We sought the thickness of a film with (11-20) faces at which the mean nearest-neighbour distance of NbN (WC type) reaches 2.157 Å, within 0.002 Å. The mean nearest-neighbour distance was calculated with PBE in CP2K 2026.2. Only 4.4, 5.9, 7.4 and 8.9 Å are available as settings for the runs.

Starting at 8.9 Å, we obtain 2.169 Å.

An extreme setting was tried first. It gave a value that was too high, which left settings on one side only. The second run, with 5.9 Å, gave 2.129 Å.

The results at 5.9 Å and 8.9 Å bracket the target. A run at 7.4 Å, between them, gives 2.158 Å.

This lies within the tolerance, which ends the search after three runs.